We calculate the effective hole mass of 17 crystals of three elements one by one with PBE in the unnamed plane-wave code until one lands within 0.090 mₑ of 2.435 mₑ. We already know the band gap of each candidate from earlier calculations, listed here.

```
candidate,structure,band gap (eV)
ZnHgS2,Cm,0.476
BeAl2O4,P2_1/m,4.355
ZnPb2Cl6,I4/mmm,2.053
Ga4AsP3,Amm2,1.103
NaTaS3,R3c,1.047
ZrWO5,Pmm2,1.272
YAl2N3,P-3m1,0.652
K3MoI6,Fm-3m,1.405
ZnCd4Te5,Imm2,0.627
Sc4In3N7,C2/m,1.427
ScBN2,P3m1,2.165
ScAlP2,P3m1,1.660
Ga2In3P5,I-4m2,0.671
LiAgS,I4/mmm,1.942
Ga2CdSe4,I-4,1.342
Sc4S3O3,R32,1.378
Ga5InN6,P3m1,0.706
```

For crystals of three elements, earlier results link a larger band gap to a larger effective hole mass in most cases, and the search follows this trend.

1. We start with Sc4S3O3, which gives 0.661 mₑ.
2. That is too low, so the next candidate has a larger band gap: BeAl2O4, at 4.355 eV. It gives 2.366 mₑ.

BeAl2O4 meets the target with 2.366 mₑ, after two runs.